## Finding the biaxial strain in the (010) plane that gives Al3In3As4P2 (Cm) a target mean nearest-neighbour distance

Our aim is a mean nearest-neighbour distance of 2.493 Å for Al3In3As4P2 (Cm), within 0.002 Å. The setting to vary is the biaxial strain in the (010) plane, and each run is a PET-OMat-S calculation in UPET 0.3.1. Runs can be done at -0.8, 0, +0.8 and +1.6 %, but not at any setting in between or beyond.

At 0 %, the first result is 2.499 Å. So far the value is too high. Since stretching a crystal usually moves its atoms apart, the next setting to try is -0.8 %, which gives 2.489 Å. None of the available settings works. The target of 2.493 Å falls between the results for the neighbours -0.8 % and 0 %, and both miss by more than the tolerance. Of the two, -0.8 % comes closest with 2.489 Å. A straight line between the results suggests about -0.48 %.